Search over strain along [11-20] under uniaxial stress for a chosen uniaxial stress of Ta5MoC3N3 (P3m1)

Using LDA in SIESTA, I search for the strain along [11-20] under uniaxial stress that gives Ta5MoC3N3 (P3m1) a uniaxial stress of −8.620 GPa, with a tolerance of 1.000 GPa. In this workflow I am limited to the settings -2, -1, +1 and +2 %.

I start at +2 %, which gives 10.621 GPa.

So far the result has been too high. More stretching needs more tensile stress, which is why I chose +1 % for the next run. The result was 5.525 GPa.

A straight line through the last two runs reaches the target at about −1.8 %. The nearest available setting is −2 %, which gives −11.840 GPa.

A linear estimate from the last two runs puts the target near −1.4 %, so I run at −1 %, the closest setting available. It gives −5.836 GPa.

The search ends without a match. The target of −8.620 GPa lies between the results for −2 % and −1 %, two neighbouring settings, but neither result is within the tolerance. The closest is −1 %, with −5.836 GPa. A straight line between the two results reaches the target at about −1.5 %.